This section traces a search for the pressure at which the lattice parameter a of WSiSn2O8 (R3m) equals 5.8254 Å, within 0.0030 Å, based on r2SCAN calculations performed in VASP. Calculations are available only at the following settings: 0, 0.5, 1 and 2 GPa.

We begin at 0.5 GPa, where the calculation yields 5.8111 Å.

The current value is too low, and the physics offers a clear guide here: pressure usually shortens the lattice parameters. Following this, the search turns to 0 GPa, where the value is 5.8275 Å.

With the result now inside the tolerance, the search ends. It required two runs in all.